### Search over biaxial strain in the (0001) plane for a chosen volume per atom of Sb2Te3 (R-3m)

For Sb2Te3 (R-3m), the biaxial strain in the (0001) plane that gives a volume per atom of 32.37 Å³, within 0.04 Å³, is sought with PBE+D3(BJ) calculations in CP2K 2026.2. Only the settings -1, 0, +1 and +2 % are available for runs.

At 0 %, the result is 32.06 Å³.

So far the result is too low, and stretching a crystal usually gives it more volume. The search therefore moves to +2 %: 32.64 Å³.

The last two runs, joined by a straight line, point to about +1.1 %. +1 % is the closest available and gives 32.35 Å³.

This is within tolerance of the target, 32.37 Å³, and the search ends after three runs.

Table of runs, in order of execution:

| strain (%) | volume per atom (Å³) |
|---|---|
| 0 | 32.06 |
| 2 | 32.64 |
| 1 | 32.35 |